Which of these 13 films with (010) faces that contain nitrogen has an ionisation energy of 5.59 eV, within 0.08 eV? I answered this with PBE calculations in CP2K, one candidate after another. I used structures relaxed with PBEsol as input for these calculations.

The band gap of each candidate is known from earlier calculations:

| candidate | crystal structure | film | band gap (eV) |
|---|---|---|---|
| Ge2SiN4(010) | P2_1/m | 6.0 Å | 1.483 |
| GaInN2(010) | Pmc2_1 | 11.7 Å | 0.576 |
| TiSiN2O(010) | Cc | 11.6 Å | 1.842 |
| Lu3InN4(010) | C2/m | 6.7 Å | 0.682 |
| GaAl3N4(010) | Cm | 4.7 Å | 1.887 |
| Y2Sc3N5(010) | Immm | 7.0 Å | 0.184 |
| Sc5Al5In10P4N16(010) | – | 8 Å, P at the surface | 1.221 |
| AlGaB2N4(010) | Cm | 4.2 Å | 1.528 |
| AlBN2(010) | Cm | 5.3 Å | 1.976 |
| Ga2AsN(010) | Cm | 16.0 Å | 1.043 |
| BaCSNCl(010) | P2_1/m | 11.4 Å | 3.925 |
| YSc2In2N5(010) | Immm | 7.0 Å | 0.814 |
| Sc4AlInN6(010) | C2/m | 9.4 Å | 0.960 |

Among films with (010) faces that contain nitrogen, a larger band gap has mostly gone with a higher ionisation energy in earlier results, so I let that guide which candidate to try. For Lu3InN4(010), the first candidate, I get 3.67 eV. That is too low, so I take a crystal with a larger band gap: AlBN2(010), with 1.976 eV. It gives 4.99 eV. The value falls short, so the next candidate is BaCSNCl(010), with the larger band gap of 3.925 eV. I get 5.57 eV. That matches the target of 5.59 eV, so the search ends here after three runs.